# Matching a target density within a set of crystals that contain silver

Among 8 crystals that contain silver, one with a density of 4.011 g/cm³, within 0.100 g/cm³, was searched for by calculating candidates one by one with PBEsol in VASP 6.6.1. Already known for all candidates, the mean atomic mass is shown below.

\begin{tabular}{lrr}
\hline
candidate & structure & mean atomic mass (u) \\
\hline
ScV2AgO6 & I-42m & 35.1 \\
HfAgSn & half-Heusler & 135.0 \\
NiAgAu4Sn6 & P3m1 & 138.9 \\
GaCd2AgTe4 & I-42m & 114.1 \\
AlCdAgHgTe4 & I-4 & 119.8 \\
HfCrAgS4 & P2/m & 66.7 \\
SrLaAgTeO6 & F-43m & 55.8 \\
Na3AgF4 & Pm-3m & 31.6 \\
\hline
\end{tabular}

Among crystals that contain silver, a higher mean atomic mass has mostly gone with a higher density in earlier results. The search was guided by this relation.

Starting with NiAgAu4Sn6, we obtain a density of 10.778 g/cm³.

With the value above the target, we turned to Na3AgF4, whose mean atomic mass is lower at 31.6 u, giving 3.943 g/cm³.

Since its value matches the target of 4.011 g/cm³ within the tolerance, this crystal is the one that was looked for.